For AlInAsP (P3m1), we looked for the share of P replaced by Sb at which the lattice parameter a was 4.326 Å, give or take 0.010 Å. We ran PET-OMat-S+D3(BJ) in UPET 0.3.1 at one setting after another. We restricted ourselves to 0, 33.3, 66.7 and 100 %, because no calculations could be carried out at any other setting.

We started at 66.7 % and got 4.238 Å. We were below the target and did not yet know the direction, so we tested 0 %. The result was 4.067 Å. That step took us away from the target. We went the other way, to 100 %, and got 4.329 Å. That result fell within the tolerance of the target, and we ended the search after three runs. If we interpolated between our runs, exactly 4.326 Å would come at about 98.9 %.